Looking through crystals that contain hafnium for a crystal of the right effective hole mass

The question is which of 8 crystals that contain hafnium has an effective hole mass of 1.24 mₑ, within 0.04 mₑ. The effective hole mass is calculated for one candidate at a time with PBE in CP2K 2026.2. The atomic positions and cell shapes were taken from a prior r2SCAN relaxation. The minimum direct gap values below come from earlier calculations, one for each candidate.

| candidate | minimum direct gap (eV) |
|---|---|
| RbScHf2O6 (Amm2) | 3.607 |
| Ca2ZrHfO6 (Fm-3m) | 3.499 |
| ZrHfGe2O6 (Amm2) | 3.070 |
| Sr2ZrHfO6 (Fm-3m) | 3.513 |
| HfSi2GeO8 (P3m1) | 4.066 |
| Ba2ZrHfO6 (Fm-3m) | 3.320 |
| Hf4Ti2SiGeO16 (P-4m2) | 3.758 |
| ZrHf3O8 (Pm-3m) | 3.597 |

Earlier results for crystals that contain hafnium suggest that a larger minimum direct gap usually goes with a larger effective hole mass, and we use that to guide the choice. The first candidate is ZrHfGe2O6, with an effective hole mass of 0.82 mₑ. That falls short, so the next candidate is Ca2ZrHfO6, with a larger minimum direct gap of 3.499 eV. Its result is 1.25 mₑ. So this is the one, and the search ends after two runs.